We searched for the biaxial strain in the (001) plane at which CuBr (P4/nmm) had a volume per atom of 21.35 Å³, allowing a deviation of 0.03 Å³. All runs used r2SCAN+D3(BJ) in VASP. We restricted ourselves to 0, +0.75, +1.5 and +2.25 %, because no calculations could be carried out at any other setting.

We started at 0 % and got 21.17 Å³. We were too low at this stage. Since stretching a crystal usually gives it more volume, we moved to +1.5 %, on the side that should correct this. That run gave 21.42 Å³. The last two runs defined a straight line, which met the target at about +1.08 %. We chose +0.75 % as the nearest setting, and it gave 21.27 Å³. The results for +0.75 % and +1.5 % lay on either side of the target of 21.35 Å³, but each was outside the tolerance. Because +0.75 % and +1.5 % were adjacent settings, the search stopped here. The nearest result came from +1.5 %, at 21.42 Å³. Interpolating linearly, we found that the target would be met at about +1.15 %.